## Finding the biaxial strain in the (100) plane that gives HfCoNiSi2 (I-4m2) the wanted mean nearest-neighbour distance

The task is to find the biaxial strain in the (100) plane that brings the mean nearest-neighbour distance of HfCoNiSi2 (I-4m2) to 2.339 Å, within 0.001 Å, using PBEsol in VASP 6.6.1. Here the choice is fixed in advance: a run is possible at -1.5, -0.75, 0, +0.75 and +1.5 % and at no other setting.

We start at 0 % and get 2.356 Å.

So far the result is too high. We know that stretching a crystal usually moves its atoms apart. That points us to -1.5 %, which comes out at 2.339 Å. That is within the tolerance, so we stop.